Searching crystals of space group Amm2 for a target formation energy

Question: which of 12 crystals of space group Amm2 reaches a formation energy of −1.69 eV/atom, within 0.10 eV/atom? I answer it one calculation at a time, with PBE in CP2K.

Known mean nearest-neighbour distances of the candidates, from earlier calculations:

```
candidate      mean nearest-neighbour distance (Å)
KScSn2O6                                      2.12
Na3TaNb2O9                                    2.04
Zr4In2FeCo2Ni                                 2.65
SrTi2SnO6                                     1.99
Ga4Bi3As                                      2.66
KLuHf2Se6                                     2.71
Ag3Sn4                                        3.02
BaSn2PbO6                                     2.21
CaHf2SnO6                                     2.11
SnPbSO2                                       2.33
NbMoO5                                        1.90
BaCaZr2O6                                     2.17
```

Earlier results for crystals of space group Amm2 show that those with a larger mean nearest-neighbour distance mostly have a higher formation energy. I use this to choose candidates.

1. First candidate: SrTi2SnO6. Result: −2.70 eV/atom.
2. That is below the target. Next is SnPbSO2, with a larger mean nearest-neighbour distance of 2.33 Å. Result: −0.77 eV/atom.
3. Linear estimate: the target lies near a mean nearest-neighbour distance of 2.17 Å. The closest remaining candidate is BaCaZr2O6 (2.17 Å), which gives −3.23 eV/atom.
4. The last two results, joined by a straight line, point to a mean nearest-neighbour distance of about 2.27 Å. I pick BaSn2PbO6, at 2.21 Å, and get −1.65 eV/atom.

This crystal fits, which ends the search.